Using revPBE as run in SIESTA, calculations are performed for BaSrZrSnO6 (F-43m) at several values of the strain along [001] under uniaxial stress until its minimum direct gap lies within 0.020 eV of 4.259 eV. Before these calculations, the structures were relaxed with a different method, PBEsol. Runs can be carried out only at -1.5, 0, +1.5 and +3 %, so the answer has to be found among these settings.

The search begins at 0 %, where the result is 4.379 eV.

This is too high, and a single run does not show which way the setting should move, so a second run is made at +1.5 %. It gives 4.261 eV.

With this result the target of 4.259 eV is met within the tolerance, and the search ends.